Screening of crystals that contain tantalum for a target transverse speed of sound

To identify a crystal with a transverse speed of sound of 4.24 km/s (tolerance 0.07 km/s) among 10 crystals that contain tantalum, candidates were calculated sequentially with LDA in GPAW. Values of volume per atom for each candidate, from earlier calculations, are listed below.

| candidate | structure | volume per atom (Å³) |
|---|---|---|
| TiTaGe2 | Amm2 | 15.7 |
| CaTaNO2 | P4/mmm | 12.4 |
| ZrTaCN | P4/mmm | 11.1 |
| TaNbC2 | P-3m1 | 11.3 |
| Ba2TaSbO6 | Fm-3m | 14.8 |
| TaW2Mo | F-43m | 15.6 |
| TaMnAlIr | F-43m | 13.6 |
| YScTa2O8 | P2 | 11.5 |
| TaVF | Cm | 12.9 |
| HfTaC2 | P4/mmm | 11.3 |

The selection uses a trend from earlier results for crystals that contain tantalum: where the volume per atom is larger, the transverse speed of sound is mostly lower.

The search starts with TiTaGe2, which gives 2.21 km/s. The result falls short of the target. The next candidate has a smaller volume per atom: ZrTaCN (11.1 Å³), which gives 4.28 km/s. The result matches the target, which identifies this crystal as the one sought and ends the search.